We want the biaxial strain in the (0001) plane that brings the density of NaInSe2 (R-3m) to 5.002 g/cm³, to within 0.010 g/cm³. Calculations with PET-MAD-S 1.6+D3(BJ) in UPET are used to find it. Runs are limited to 0, +1.2, +2.4 and +3.6 %, and no other setting can be chosen.

Our first setting is 0 %. The result is 5.238 g/cm³. The current value is too high. Since stretching a crystal usually lowers its density, the next setting has to lie on the side that corrects this, which is +1.2 %. It gives 5.159 g/cm³. Fitting a straight line to the last two runs places the target at about +3.6 %. We take +3.6 %, the nearest available setting, which yields 5.008 g/cm³. This meets the target within the tolerance, and the search is complete after three runs.